This search looks for the biaxial strain in the (0001) plane that brings the band gap of Al2AsP (R3m) to 2.097 eV within 0.008 eV, using GPAW with HSE06@PBE. Before these calculations, the crystal structures had been relaxed with PBEsol. Only the following settings are available for runs: -1, -0.5, 0, +0.5 and +1 %.

Running at 0 % first, we obtain 2.054 eV. That is too low, and one run does not tell us which way to go, so we try -1 % next. It gives 1.966 eV. From the last two runs, a linear estimate lands at about +0.49 %. The closest setting we have is +0.5 %. There the value is 2.094 eV. This is within the tolerance of the target, so the search stops here.